A search of crystals that contain zinc for a given formation energy

Which of 11 crystals that contain zinc has a formation energy of -1.59 eV/atom, within 0.10 eV/atom? The formation energy is calculated with MACE-MPA-0 in MACE, one candidate at a time.

The volume per atom of every candidate has been calculated before. These values appear in the table.

| candidate | structure | volume per atom (Å³) |
|---|---|---|
| ZnNi2Ge | Heusler | 12.360 |
| HfZnO3 | R-3c | 12.063 |
| Ca4ZnO5 | I4/m | 13.301 |
| LiZn2Ag | Heusler | 15.317 |
| Mg3ZnGe4O12 | C2 | 11.409 |
| ZnGeBi2O6 | R3 | 12.838 |
| Mg2ZnHgTe3Se | Aem2 | 32.216 |
| ZnNiPd2 | P4/mmm | 13.880 |
| Zn5GeO6 | P3m1 | 13.135 |
| Zn2In2O5 | P6_3/mmc | 13.515 |
| Ti2ZnAg | P4/mmm | 16.492 |

Earlier results for crystals that contain zinc show that a larger volume per atom mostly goes with a higher formation energy. This guides the choice among these candidates.

We start with ZnNiPd2, which gives -0.25 eV/atom. This is too high. The next candidate should have a smaller volume per atom. HfZnO3, at 12.063 Å³, gives -2.80 eV/atom. A straight line through the last two results puts the target at a volume per atom of about 12.925 Å³. Of the remaining candidates, ZnGeBi2O6 comes nearest, at 12.838 Å³. It gives -1.52 eV/atom. This crystal meets the target. No further candidates are needed.